Calculations with PBEsol in VASP 6.6.1 were used to locate the share of Cd replaced by Hg at which the lattice parameter a of CdTe (zinc blende) came to 6.4924 Å, within 0.0010 Å. Only the settings 0, 25, 50, 75 and 100 % were available for the calculations.

We started at 50 % and obtained 6.5067 Å. The result exceeded the target. Since one run could not indicate the direction, a further run followed at 75 %, which gave 6.5123 Å. The last step went in the wrong direction, so the next run was made on the other side, at 25 %. It gave 6.4985 Å. Drawing a straight line through the last two points gave an estimate of about 3 %. The nearest available setting was 0 %, which gave 6.4926 Å. With this value within the tolerance, the search ended.